# Adjusting biaxial strain in the (0001) plane to reach a set maximum zone-centre phonon frequency without LO shift in NbN (NiAs type)

Runs with PBEsol in the unnamed code were made to find the biaxial strain in the (0001) plane at which NbN (NiAs type) had a maximum zone-centre phonon frequency without LO shift of 670 cm⁻¹, within 1 cm⁻¹. The workflow allowed runs at -1, 0, +1 and +2 % and at no other settings.

At 0 %, the first run gave 661 cm⁻¹. Being too low, the first result alone did not indicate which way to move. A second run at +1 % gave 652 cm⁻¹. From the last two runs, a linear estimate placed the target near -1.0 %. The nearest available setting, -1 %, gave 670 cm⁻¹. This was within the tolerance of the target, and the search ended after three runs.